One candidate at a time, SevenNet-0 calculations in SevenNet give the formation energy of 10 crystals that contain aluminium, until one reaches -0.396 eV/atom within 0.090 eV/atom.

For each candidate, the mean nearest-neighbour distance is already known from earlier calculations:

| candidate | structure | mean nearest-neighbour distance (Å) |
|---|---|---|
| YSc2AlO6 | P-6m2 | 2.03 |
| TiAl8Co4 | I4/mmm | 2.49 |
| Na2AlGaO4 | Pc | 1.94 |
| Al2GaInAsP3 | Cm | 2.41 |
| ScAlCu2O4 | P2/m | 1.89 |
| Al5CoCu3 | P2/m | 2.41 |
| AlIn3Au2Sb6 | C222 | 2.76 |
| Sc6Al3Ga2BN12 | P31m | 1.91 |
| AlGa4N5 | Imm2 | 1.94 |
| Mn3Al3Rh2 | P-6m2 | 2.51 |

In crystals that contain aluminium, the formation energy is mostly higher when the mean nearest-neighbour distance is larger, as earlier results show. The search uses this trend to pick candidates. The search starts with TiAl8Co4, which gives -0.538 eV/atom. To raise the result, the search moves to a larger mean nearest-neighbour distance, choosing Mn3Al3Rh2 (2.51 Å). Its result is -0.410 eV/atom. With this value inside the tolerance, the crystal is the one sought, and the workflow finishes after two runs.